The search covers 14 crystals of three elements. The target is a formation energy of -1.4369 eV/atom with a tolerance of 0.1000 eV/atom, and each candidate is calculated singly with WC in SIESTA 5.4.2. The mean atomic mass is already known for every candidate. The table below lists it.

```
candidate,structure,mean atomic mass (u)
Hg2SeS,R-3m,128
Al5GaN6,P31m,24
ScInO3,R-3,42
GeSnSe2,R-3m,87
Al3GaS6,R3,34
AuSn2Bi,P-3m1,161
VTeF2,P4/mmm,54
Ga5InN6,Cm,46
Ge3N2O3,Cmc2_1,37
NaAlGe,P4/nmm,41
CuAu2Bi,Heusler,167
HfWO5,Pmma,63
AlIn7As8,Pmm2,89
TaNbN2,P-6m2,75
```

Earlier work on crystals of three elements links the mean atomic mass to the formation energy. Where the mean atomic mass is higher, the formation energy is mostly higher as well. This guides the selection.

The first candidate is GeSnSe2. Its formation energy comes out as -0.4006 eV/atom.

The value exceeds the target, so the search moves to a lower mean atomic mass. The next candidate, Ge3N2O3, has 37 u. It yields -0.9102 eV/atom.

This result is too high. A crystal with a lower mean atomic mass is taken next. This is Al5GaN6, with a mean atomic mass of 24 u, and it gives -1.5025 eV/atom.

This crystal meets the target of -1.4369 eV/atom within the tolerance. Three runs were needed in total.